# Searching crystals that contain nitrogen for a given maximum zone-centre phonon frequency without LO shift

Candidates: 16 crystals that contain nitrogen. Target maximum zone-centre phonon frequency without LO shift: 536 cm⁻¹, within 10 cm⁻¹. Method: PBEsol in the unnamed code, one candidate at a time.

The table lists the mean nearest-neighbour distance for each candidate. The values come from earlier calculations.

```
candidate	structure	mean nearest-neighbour distance (Å)
AlIn2P2N	P3m1	2.3062
Ta2NbCN2	Pm	2.0823
Nb2W2CN	P4mm	2.1531
ZrTi5N6	C2/m	2.0842
Ge3Sn3N8	Imm2	1.9963
ZrHf3N4	C2/m	2.2441
HfTaVN3	P-6	2.0924
ZnAgN	P6_3/mmc	2.2266
ZrTi2WN2	Amm2	2.0639
TaNb3N4	Imm2	2.1865
Sc3NbN4	Pm-3m	2.2101
HfVCN	R3m	2.1371
Zr2TaSbN4	P-6m2	2.2370
HfIn3N4	Pm-3m	2.3306
Sc2GaIn2N5	R-3m	2.2357
NbRuCN	R3m	2.0620
```

Among crystals that contain nitrogen, a larger mean nearest-neighbour distance mostly goes with a lower maximum zone-centre phonon frequency without LO shift. Earlier results show this. The choice of candidate follows it.

1. Candidate one is HfTaVN3. Result: 714 cm⁻¹.
2. That is too high. The next candidate has a larger mean nearest-neighbour distance: ZrHf3N4, at 2.2441 Å. It gives 532 cm⁻¹.

This is the crystal that was looked for. The search took two runs.